The aim here is to find the strain along [100] under uniaxial stress at which the volume per atom of Cs3Bi7Se12 (Cm) comes to 32.667 Å³, within 0.020 Å³. Each step is a PET-OMat-S+D3(BJ) calculation run in UPET 0.3.1. Since calculations could be done at -1, 0, +1 and +2 % only, the question must be answered among these values.

A first calculation at 0 % yields 32.812 Å³.

-1 % is the next choice: the value is too high, and stretching a crystal usually gives it more volume. It yields 32.680 Å³. This lies within the tolerance, so 32.667 Å³ counts as reached after two runs in total.